In this search, the setting that changes is the pressure, and the goal is a density of 4.420 g/cm³ for CaSnB2O6 (R-3), within 0.030 g/cm³. All runs use PBEsol in VASP 6.6.1. The calculations can only be carried out at a fixed set of settings, namely 0, 3, 6 and 12 GPa.

The first run, at 0 GPa, gives 4.163 g/cm³. The value so far is too low. Since pressure raises the density, the next setting to try is 6 GPa, on the side this points to. It gives 4.358 g/cm³.

The result has moved toward the target but has not reached it, so we continue to 12 GPa and get 4.527 g/cm³. Here the search comes up empty. The results for 6 GPa and 12 GPa lie on either side of 4.420 g/cm³, and there is no setting between them to try. Neither is within the tolerance, though 6 GPa is the closer one, with 4.358 g/cm³. Joining the two results with a straight line gives an estimate of about 8.2 GPa.